Question: what share of Ge replaced by Si gives GeO2 (rutile) a shear modulus of 203.3 GPa, within 4.0 GPa? The runs below use PET-OMAD-S as implemented in UPET. I can run calculations only at the following settings: 0, 25, 50, 75 and 100 %.

At 0 %, the result is 128.8 GPa.

My first run used the setting at one end of the range, and its result came out too low. That leaves only settings on one side, so I ran 50 % next, which gives 158.7 GPa.

Since the last step helped but did not suffice, I go further, to 100 %, and obtain 203.4 GPa.

This result lies within the tolerance of the target, and I stop after three runs.